# Density of Y3Al2GaIn2N8 (Cm) as a function of strain along [100] under uniaxial stress

The strain along [100] under uniaxial stress is sought at which Y3Al2GaIn2N8 (Cm) has a density of 6.479 g/cm³, with a tolerance of 0.010 g/cm³. Calculations with PBEsol in the unnamed code decide the question. Runs can be performed at -2.4, -1.2, 0, +1.2 and +2.4 %, and at no other setting.

The first run, at +1.2 %, gives 6.328 g/cm³.

Present result: too low. Relevant relation: stretching a crystal usually lowers its density. Next setting: 0 %. Result at 0 %: 6.381 g/cm³.

A straight line through the two most recent runs puts the target at roughly −2.2 %. The next run uses −2.4 %, the closest possible setting, and yields 6.483 g/cm³.

The result lies within the tolerance, so the search ends here.